Which of the crystals that contain ruthenium has the wanted formation energy

Search among 14 crystals that contain ruthenium for a formation energy of -0.4105 eV/atom, tolerance 0.0400 eV/atom. Each candidate run separately with r2SCAN in the unnamed code.

Known mean atomic mass for each candidate:

```
candidate    structure  mean atomic mass (u)
TaCo3Ru3Mo          Pm                 94.61
Ru4SiGe         Pmn2_1                 84.17
AgRu3           P4/mmm                102.77
PtRhRu2           P4mm                125.03
NiIr2RuSi8        Cmmm                 64.07
Ru3Mo            P-6m2                 99.79
Al6CoRh2Ru3       Cmmm                 60.82
SrRuO3            Cmcm                 47.34
NiIrRu2           P3m1                113.26
ZrNbRuC          P-6m2                 74.30
Al7Ru             Cmmm                 36.24
TaRuWMo          F-43m                140.45
ZrNb2RuN4        P-6m2                 54.27
IrRu              C2/m                146.64
```

Among crystals that contain ruthenium, earlier results link a higher mean atomic mass to a higher formation energy in most cases. The choice follows this. Began with Ru3Mo, which gives 0.0549 eV/atom. Over target, so lower mean atomic mass next. Candidate NiIr2RuSi8, mean atomic mass 64.07 u. Result: -0.4238 eV/atom. The crystal we looked for is found. The search ends.